Among 10 crystals of space group P4/mmm, one with a transverse speed of sound of 1.3 km/s within 0.1 km/s is sought. PET-MAD-S 1.6 calculations in UPET treat one candidate at a time.

The mean atomic mass is already known for each candidate:

```
candidate,mean atomic mass (u)
Sc2GaN3,33.61
NaLiBr2,47.43
CaLiMg2,23.91
Rb2AgSbI6,116.20
Cs2ScAgCl6,63.13
In2SbP,95.59
TaNbB2,73.87
TaWGe4,109.22
Na2TiMoO6,28.58
AuPt,196.03
```

Within crystals of space group P4/mmm, earlier data link a higher mean atomic mass with a lower transverse speed of sound in most cases. This guides the choice, and the rule is not applied beyond crystals of space group P4/mmm.

First candidate: TaNbB2, giving 3.8 km/s. The result exceeds the target. Next is Rb2AgSbI6, whose mean atomic mass is higher at 116.20 u, and it gives 1.3 km/s. With this result the crystal meets the target of 1.3 km/s, after two runs in all.